We sought the pressure at which MoSi2 (I4/mmm) had a phonon-limited resistivity at 300 K of 13.3 μΩ cm, within 0.2 μΩ cm, and answered the question with r2SCAN in the unnamed code. Calculations could be performed at 0, 3, 6 and 12 GPa, and at these settings alone.

At 12 GPa, the first calculation yielded 11.7 μΩ cm. A value that was too low came from the first run, which had used the outermost setting. This left settings on a single side, and the run with 6 GPa that came next gave 12.7 μΩ cm. By a linear estimate through the last two points, the target lay at about 2.4 GPa. At 3 GPa, the nearest setting that could be used, the result was 13.6 μΩ cm. The search ended without success. Between the neighbouring settings 3 GPa and 6 GPa the result crossed the target of 13.3 μΩ cm, but both values lay outside the tolerance. The nearer of the two was 3 GPa, at 13.6 μΩ cm, and a straight line between them gave about 4.0 GPa for the target.